Goal: find among 9 nitrogen-doped crystals a crystal whose substitution energy is 3.7 eV, within 0.2 eV. Each candidate was calculated separately with PBEsol in VASP.

From earlier calculations we had the following values of change in volume per atom for the candidates.

| candidate | crystal structure | defect | change in volume (%) |
|---|---|---|---|
| IrRuO4 | Cmmm | N-doped, −1.5% biaxial strain in the (100) plane, cell of 24 atoms | 0.1 |
| MgCO3 | R-3c | N-doped, cell of 30 atoms | 0.9 |
| Si3GeC2 | I-4m2 | N-doped, cell of 30 atoms | −0.1 |
| Si4SnC | P3m1 | N-doped, −1.6% biaxial strain in the (0001) plane, cell of 24 atoms | −0.7 |
| HfO2 | P4_2/mnm | N-doped, cell of 24 atoms | 0.8 |
| LaTi2BiO6 | R32 | N-doped, cell of 30 atoms | 0.1 |
| Ga2CO | P3m1 | N-doped, cell of 36 atoms | −0.3 |
| InCuO2 | R-3m | N-doped, cell of 28 atoms | 0.2 |
| SiC | I-4m2 | N-doped, +1% biaxial strain in the (001) plane, cell of 54 atoms | −0.4 |

For nitrogen-doped crystals, earlier results indicated that the substitution energy is mostly higher where the change in volume per atom is larger. The choice was guided by this.

The search began with N-doped LaTi2BiO6. Its substitution energy was 2.2 eV. Since the result was too low, we chose N-doped InCuO2, with a larger change in volume per atom (0.2 %). Its result was 3.7 eV. The result was within the tolerance, and the search ended with this crystal.